At which thickness of a film with (110) faces does the electron affinity of Na2Se (antifluorite) reach 2.266 eV, within 0.020 eV? This was determined with PBE calculations in Quantum ESPRESSO 7.5. At 4.8, 9.7, 14.5 and 19.4 Å, and at no other setting, runs could be performed.

At 9.7 Å, the initial value is 2.589 eV. A second run at 4.8 Å is needed, since the first value lies above the target and says nothing about the direction. It returns 2.275 eV. The result meets the target of 2.266 eV within the tolerance, which ends the search.